The target is a minimum direct gap of 0.902 eV with a tolerance of 0.100 eV, among 12 crystals of three elements. Calculations use rev-vdW-DF2 in CP2K 2026.2, one candidate at a time.

The mean atomic mass of each candidate is already known:

| candidate | structure | mean atomic mass (u) |
|---|---|---|
| Cs2PtCl6 | Fm-3m | 74.8 |
| Zn2TeSe | P-4m2 | 84.3 |
| K2PdF4 | P4/mmm | 37.2 |
| GaAl3N4 | Pm | 25.8 |
| AlGa2N3 | P-3m1 | 34.7 |
| PbSb2O6 | P-31m | 60.7 |
| Rb2Pd3Se4 | Fddd | 89.6 |
| HfSiC2 | P3m1 | 57.6 |
| ZrSi5N8 | I-4 | 24.6 |
| HfTiS4 | P3m1 | 59.1 |
| Mo2SeS3 | Pmc2_1 | 61.2 |
| Bi2Te2S | R-3m | 141.0 |

Earlier calculations on crystals of three elements show mean atomic masses and minimum direct gaps mostly moving in opposite directions: a higher mean atomic mass tends to come with a smaller minimum direct gap. The search relies on this. ZrSi5N8 is calculated first and gives 3.343 eV. The result lies above the target. A crystal with a higher mean atomic mass comes next, Rb2Pd3Se4 (89.6 u), and gives 0.870 eV. This crystal is the one that was looked for, so the search ends after two runs.